Search among crystals that contain chromium for a specified formation energy

Among 11 crystals that contain chromium, a crystal with a formation energy of -2.70 eV/atom ± 0.10 eV/atom is sought. Candidates are calculated one after another using Quantum ESPRESSO at the PBE level. The table below lists the candidates together with their mean atomic mass, which is available beforehand.

| candidate | mean atomic mass (u) |
|---|---|
| ScCrO3 (R32) | 29 |
| La2CrO4 (I4/mmm) | 56 |
| CrPtAs (P-62m) | 107 |
| ZnCr2Te4 (spinel) | 97 |
| Zr2HfCrN4 (R3m) | 59 |
| ZrHf2Cr2N5 (I4/mmm) | 62 |
| CrWN2 (P-6m2) | 66 |
| CrCoAs (P-62m) | 62 |
| ZnCrGaFe (P4mm) | 61 |
| Cr3MoO8 (Cmmm) | 32 |
| Mn3Cr3O8 (R-3m) | 32 |

Earlier results for crystals that contain chromium show that those with a higher mean atomic mass mostly have a higher formation energy. This is used to guide the choice of candidates.

1. Starting with ZnCr2Te4, a value of -0.26 eV/atom was obtained.
2. To bring the value down, the search moved to a lower mean atomic mass: Mn3Cr3O8, with 32 u, gave -1.76 eV/atom.
3. As the last result is too high, ScCrO3, with a lower mean atomic mass (29 u), was calculated next and gave -2.70 eV/atom.

The target of -2.70 eV/atom is thereby met within the tolerance, and this crystal is identified as the one sought.